For MgZnO2 (Pmma), we seek the biaxial strain in the (100) plane giving a mean nearest-neighbour distance of 2.0494 Å, with a tolerance of 0.0040 Å, from PBE+D3(BJ) calculations carried out in CP2K 2026.2. Calculations are available only at -2, -1, 0, +1 and +2 %.

The calculation at 0 %, the starting point, gives 2.0098 Å. It is known that stretching a crystal usually moves its atoms apart. As the result was too low, the search moved to +1 % and obtained 2.0300 Å. A straight line through the two most recent points meets the target near +2.0 %. The run at +2 %, the nearest possible setting, yields 2.0502 Å. With this, the search for 2.0494 Å is complete after three runs.